To identify which of 12 antimony-doped crystals has a substitution energy of 2.0 eV within 0.1 eV, we calculate the candidates one at a time with MACE-MPA-0+D3(BJ) in MACE.

The following table gives the change in volume per atom of each candidate as obtained in earlier calculations.

| candidate | crystal structure | defect | change in volume (%) |
|---|---|---|---|
| SiGeO4 | I4_1md | Sb-doped, cell of 36 atoms | 3.425 |
| Mo2TeSeS2 | P3m1 | Sb-doped, cell of 24 atoms | 0.386 |
| W3MoSe8 | P-6m2 | Sb-doped, cell of 36 atoms | 0.230 |
| GaIn3Se4 | P3m1 | Sb-doped, cell of 32 atoms | 0.741 |
| TiSn3Se8 | P-3m1 | Sb-doped, cell of 36 atoms | -0.050 |
| Mo2Se3S | P3m1 | Sb-doped, cell of 24 atoms | 0.471 |
| TaAs | I4_1md | Sb-doped, cell of 36 atoms | 1.127 |
| In2SeS | R3m | Sb-doped, cell of 32 atoms | 1.339 |
| Al8Se7S | Pm | Sb-doped, cell of 32 atoms | 1.125 |
| Pd3P2S8 | P-3m1 | Sb-doped, cell of 26 atoms | 2.373 |
| ZnHgTeS | Pmm2 | Sb-doped, cell of 32 atoms | -0.704 |
| ZrSnSe3S | P3m1 | Sb-doped, cell of 24 atoms | -0.219 |

Among antimony-doped crystals, a larger change in volume per atom mostly goes with a higher substitution energy in earlier results. We use this trend to choose the next candidate. The first candidate, Sb-doped ZrSnSe3S, gives 0.6 eV. Since the result is too low, the next candidate has a larger change in volume per atom. For Sb-doped Pd3P2S8 (2.373 %), we obtain 1.1 eV. The value falls short of the target, and we choose Sb-doped SiGeO4, whose change in volume per atom is larger at 3.425 %. It gives 2.0 eV. The result identifies this crystal as the one sought.